At which pressure does the lattice parameter a of Ti2PN (P4/mmm) come to 3.2444 Å, to within 0.0030 Å? Calculations with PBE in VASP 6.6.1 are used to answer this. Calculations are available only at the following settings: 0, 3, 6, 9 and 12 GPa.

A first calculation at 0 GPa returns 3.2953 Å. So far the result is too high. It is known that pressure usually shortens the lattice parameters. The search therefore moves to 6 GPa, which yields 3.2594 Å. The straight line defined by the last two runs meets the target at approximately 8.5 GPa. The next run is therefore made at 9 GPa, the nearest available setting, giving 3.2432 Å. This value meets the target of 3.2444 Å within the tolerance, which concludes the search.